Using UPET with PET-MAD-S 1.6, I searched for the biaxial strain in the (010) plane at which the density of MgHfSi2O7 (C2) comes to 4.847 g/cm³, within 0.010 g/cm³. The settings we could run are -2.4, -1.2, 0, +1.2 and +2.4 %. Nothing in between was computed.

At −1.2 % the result is 4.971 g/cm³.
Stretching a crystal usually lowers its density. Given that the value is too high, +1.2 % is the sensible next setting, and it gives 4.843 g/cm³.
That meets the target of 4.847 g/cm³ within the tolerance. The search is finished.